This section searches 15 crystals that contain aluminium for one with a band gap of 2.44 eV. A deviation of 0.04 eV is allowed. Each candidate is calculated separately with B3PW91 in PySCF. A relaxation with PBEsol was done first. The calculations here use the resulting structures.

For all candidates, the mean atomic mass is already available. The following table lists it.

| candidate | structure | mean atomic mass (u) |
|---|---|---|
| AlGaCu2O4 | P-3m1 | 35.97 |
| AlN | wurtzite | 20.49 |
| AlGaIn2P4 | P3m1 | 56.28 |
| AlCuAs2P2 | C2 | 50.39 |
| AlSb | zinc blende | 74.37 |
| Al2InAs3 | P3m1 | 65.59 |
| AlGa3As3P | Pm | 61.49 |
| Al4SbAs3 | P-43m | 56.81 |
| AlP | zinc blende | 28.98 |
| Al2SbAs | P-4m2 | 62.66 |
| AlInP2 | P-4m2 | 50.94 |
| AlInAsP | R3m | 61.92 |
| Al3AsP2 | P3m1 | 36.30 |
| AlInSbP | P-4m2 | 73.63 |
| Al3GaSbAs3 | Pmm2 | 62.15 |

The choice of candidate follows earlier results. For crystals that contain aluminium, the band gap mostly falls as the mean atomic mass rises.

The first candidate is AlGaCu2O4. Its band gap comes out as 2.86 eV.

This is too high. The next choice is Al3AsP2, which has a higher mean atomic mass of 36.30 u. Its result is 2.53 eV.

This result is too high. So the next candidate should have a higher mean atomic mass. I chose AlCuAs2P2, with a mean atomic mass of 50.39 u. It gives 2.00 eV.

After three runs, no matching crystal was found. The search rule and the earlier results set the expected mean atomic mass between 36.30 u and 50.39 u. However, no untried candidate has a mean atomic mass in this interval. The nearest result belongs to Al3AsP2, with a value of 2.53 eV.